### Matching a target defect formation energy within point defects in crystals that contain oxygen

Question: which of 9 point defects in crystals that contain oxygen reaches a defect formation energy of 2.88 eV, within 0.30 eV? I compute candidates one by one using PBE in VASP.

I start from the outward shifts of the neighbours of the candidates, which earlier calculations provide:

\begin{tabular}{lrrr}
\hline
candidate & crystal structure & defect & mean outward shift of neighbours (Å) \\
\hline
LiNbMnO4 & P4\_322 & Li-on-Mn antisite, cell of 28 atoms & 0.032 \\
ZnBe3O4 & Amm2 & Be-on-Zn antisite, cell of 32 atoms & -0.234 \\
Mg6ZnCdO8 & P4/mmm & Cd-on-Mg antisite (site 2 of 3), cell of 32 atoms & 0.119 \\
KLiTa2O6 & Pmm2 & Ta vacancy, cell of 29 atoms & 0.347 \\
NaO & P-62m & Na vacancy (site 2 of 2), cell of 35 atoms & 0.164 \\
TaVO4 & Cmmm & V vacancy, cell of 23 atoms & 0.169 \\
AlGa3O6 & Cm & Al-on-Ga antisite (site 3 of 3), cell of 30 atoms & -0.071 \\
Mg3Zn4O7 & R3m & O vacancy (site 1 of 7), cell of 41 atoms & -0.124 \\
GeO2 & P4\_32\_12 & O vacancy, cell of 23 atoms & -0.282 \\
\hline
\end{tabular}

I rely on a trend from earlier results for point defects in crystals that contain oxygen: those whose outward shift of the neighbours is larger mostly have a defect formation energy that is higher.

Starting with the Na vacancy in NaO, I obtain 2.21 eV. The result is below the target. Next is the V vacancy in TaVO4, whose outward shift of the neighbours is larger at 0.169 Å. It gives 3.04 eV. The result is close enough to 2.88 eV. I take this crystal as the answer.